## Search among films with (11-20) faces that contain phosphorus for a target electron affinity

Among 9 films with (11-20) faces that contain phosphorus, an electron affinity of 4.8 eV, within 0.1 eV, is sought. Each candidate is calculated in turn with PBE in Quantum ESPRESSO 7.5. The table gives the band gap of every candidate from earlier calculations.

```
candidate          crystal structure   film  band gap (eV)
Al3GaSb2P2(11-20)                R3m  8.3 Å            1.0
In2PN(11-20)                    P3m1  9.7 Å            0.3
GaInAsP(11-20)                  P3m1  8.3 Å            1.4
B3SbP2(11-20)                   P3m1  8.5 Å            0.2
Ca2PI(11-20)                    R-3m  8.6 Å            1.5
CaZrPN(11-20)                    R3m  7.1 Å            0.8
Ga2In3AsP4(11-20)                R3m  4.1 Å            1.8
Al4Sb2AsP(11-20)                 R3m  4.2 Å            1.7
InP(11-20)                  wurtzite  8.4 Å            1.4
```

Among films with (11-20) faces that contain phosphorus, those with a larger band gap have mostly had a smaller electron affinity in earlier results, and the search uses this.

The search starts with Ca2PI(11-20), which gives 2.4 eV. The result lies below the target, so B3SbP2(11-20) is tried next, as its band gap is smaller (0.2 eV). It gives 4.8 eV. This meets the target within the tolerance, so the search ends here with this crystal.